The task is to find the pressure at which MnBi (NiAs type) has a lattice parameter a of 4.1578 Å, to within 0.0050 Å. The calculations use PBEsol in GPAW. The calculations can be set up for the following settings and no others: 0, 1.5, 3, 4.5 and 6 GPa.

A first run at 0 GPa returns 4.2171 Å. So far the result is too high. We know that pressure usually shortens the lattice parameters. This points to 3 GPa as the next setting, which gives 4.1601 Å. The deviation from the target of 4.1578 Å is within the tolerance, so no further runs are needed.